We want to find the share of C replaced by B at which Si3Ge2C (Cm) has a lattice parameter a of 12.161 Å, give or take 0.007 Å. The runs use PBEsol in the unnamed plane-wave code. The settings available for a run are 0, 8.33, 16.67 and 25 %, and nothing in between.

Our first setting is 16.67 %, which gives 12.208 Å.
This is too high. To find out which way the value moves, we make a second run at 0 % and get 12.114 Å.
A linear estimate from the last two runs suggests 8.3 %. The nearest setting on offer is 8.33 %, and it gives 12.164 Å.
This meets the target within the tolerance. The search took three runs in total.